Out of 14 films with (001) faces we seek one whose ionisation energy is 6.0 eV to within 0.1 eV, computing the ionisation energy for one candidate at a time with PBEsol in the unnamed code.

Before the search starts, the band gap of the candidates is already available from earlier calculations. The values are collected here.

| candidate | crystal structure | film | band gap (eV) |
|---|---|---|---|
| ZrSeO(001) | P2_13 | 8.7 Å | 1.421 |
| Ga2O3(001) | C2/m | 11.3 Å | 1.147 |
| Cs2O(001) | Pnnm | 10.5 Å | 0.364 |
| GaCl2(001) | Pnna | 4.7 Å | 3.999 |
| SrCoGe2O6(001) | C2/c | 5.3 Å | 0.280 |
| ZrSiO4(001) | I4_1/a | 13.1 Å | 4.130 |
| ZnSb(001) | Pbca | 8.1 Å | 0.412 |
| WPbS4(001) | I4_1/a | 7.8 Å | 0.906 |
| CaC2(001) | I4/mmm | 9.5 Å | 1.561 |
| TaAlO4(001) | C2/m | 12.3 Å | 3.902 |
| Ag2SeO4(001) | Fddd | 15.7 Å | 0.446 |
| Ti2SeO3(001) | – | 9 Å, Se at the surface | 1.640 |
| HfO2(001) | – | 10 Å, O at the surface | 3.653 |
| ScVO4(001) | I4_1/a | 13.2 Å | 2.395 |

For films with (001) faces, earlier results suggest that the band gap and the ionisation energy mostly rise together. Candidates with a larger band gap are therefore expected to have a higher ionisation energy.

The first candidate is HfO2(001), with an ionisation energy of 7.3 eV.

The result lies above the target, which points to a smaller band gap. The next candidate is Ti2SeO3(001), with 1.640 eV, and it gives 6.7 eV.

Since the value is too high, the next crystal should have a smaller band gap. The choice is WPbS4(001), at 0.906 eV, and it yields 6.0 eV.

The result for WPbS4(001), 6.0 eV, meets the target, and the search ends there after three runs.